# Matching a wanted minimum direct gap among crystals of space group P-43m

Which of 9 crystals of space group P-43m has a minimum direct gap of 1.53 eV, within 0.10 eV? To answer this, the candidates are calculated one at a time with rev-vdW-DF2 in CP2K.

Earlier calculations give the volume per atom for every candidate. They are listed below.

```
candidate  volume per atom (Å³)
InB3N4                     8.21
Mg3CdSe4                  27.85
Cd4Se3S                   28.69
Mg3HgSe4                  28.05
Zn3CdTe4                  31.21
Zn4Se3S                   22.57
Mg3PbSe4                  30.57
AlB3N4                     7.06
Mg4Se3S                   26.26
```

The choice is guided by earlier results. For crystals of space group P-43m, those with a larger volume per atom mostly show a smaller minimum direct gap.

The search begins with Mg3CdSe4, which gives 1.70 eV. This is too high. So the next candidate should have a larger volume per atom. It is Cd4Se3S, with a volume per atom of 28.69 Å³. It gives 0.47 eV. The result is too low. The next candidate is Mg3HgSe4, with a smaller volume per atom of 28.05 Å³. It gives 1.16 eV. The search ended without a match. From the results so far and the search rule, the wanted crystal should have a volume per atom between 27.85 Å³ and 28.05 Å³. None of the untried candidates lies in that range. The closest result was that of Mg3CdSe4, with 1.70 eV.